### Selection from point defects in crystals that contain scandium for a given substitution energy

Goal: among 15 point defects in crystals that contain scandium, one with a substitution energy of 2.982 eV, within 0.300 eV. Candidates run one by one with PBE in the unnamed code. From earlier calculations, the candidates have the following distances to the site's neighbours.

```
candidate   crystal structure                                                             defect  mean distance to neighbours (Å)
ScBiO3                    R3c                                         Mn-doped, cell of 30 atoms                             2.08
ScAlMgO4                  R3m                                         Zn-doped, cell of 28 atoms                             2.00
ScGaInSb3                I4mm                                         Hg-doped, cell of 30 atoms                             3.05
Sc3InN4                  Pmm2  Mg-doped, +2% biaxial strain in the (001) plane, cell of 32 atoms                             2.24
YSc3Al2N6                  C2                                         Mg-doped, cell of 36 atoms                             2.30
ScGaO3                     Cm                                         Hg-doped, cell of 30 atoms                             2.36
ScTaO4                   C2/c                                         La-doped, cell of 24 atoms                             2.44
ScInSiGeO7                 P1                                          N-doped, cell of 33 atoms                             1.82
NaSc2AgTe4             P4/mmm                                         Br-doped, cell of 32 atoms                             3.11
Sc7InN8                  C2/m                                          Y-doped, cell of 48 atoms                             2.34
Sc6In2CN                Fm-3m                                         Ga-doped, cell of 40 atoms                             3.15
YScCo4B4               P4/mmm                                         Hf-doped, cell of 40 atoms                             2.84
Sc2Si2O7                 C2/m                                         Sn-doped, cell of 55 atoms                             2.27
LuScAl2O6               P-3m1                                          F-doped, cell of 30 atoms                             1.91
Y3ScCu4                 Im-3m                                         Sr-doped, cell of 32 atoms                             3.22
```

For point defects in crystals that contain scandium, earlier results link a larger distance to the site's neighbours mostly to a lower substitution energy, which guides the next choice.

1. Start with Hg-doped ScGaInSb3. Its substitution energy is 0.372 eV.
2. The value lies below the target, and a candidate with a smaller distance to the site's neighbours is taken: La-doped ScTaO4 (2.44 Å), which gives 0.150 eV.
3. With La-doped ScTaO4 the result moved away from the target. So distance to the site's neighbours is not all that counts, and the search continues. Since the value is too low, the search moves to Zn-doped ScAlMgO4, whose distance to the site's neighbours is smaller at 2.00 Å. Its result is 5.503 eV.
4. Linear estimate from the last two results: distance to the site's neighbours about 2.21 Å. Closest remaining is Mg-doped Sc3InN4, at 2.24 Å, giving 3.192 eV.

That meets the target. The search ends with this crystal after four runs.